# The Debye temperature of crystals with the zinc-blende structure and the search for a target value

We want to find which of 11 crystals with the zinc-blende structure has a Debye temperature of 558.5 K, within 40.0 K. We calculate the Debye temperature for one candidate at a time with r2SCAN+D3(BJ) in VASP.

Each candidate's volume per atom is known from earlier calculations. The values are as follows.

```
candidate,volume per atom (Å³)
BAs,13.538
InSb,34.671
CdSe,28.452
SnC,16.034
AlP,20.233
GaAs,22.433
InP,25.377
BP,11.493
SiC,10.226
GaP,19.993
AlSb,29.135
```

The choice follows a trend from earlier results. In crystals with the zinc-blende structure, the Debye temperature is mostly lower when the volume per atom is larger.

The search opens with SiC, which gives 1201.3 K. Since the last value is too high, the next candidate is InP, with a larger volume per atom of 25.377 Å³. We obtain 305.9 K. We fit a straight line to the last two results and obtain a volume per atom of about 21.103 Å³ for the target. The closest remaining candidate, AlP with 20.233 Å³, gives 569.5 K. This matches 558.5 K within the tolerance, so the search ends here after three runs.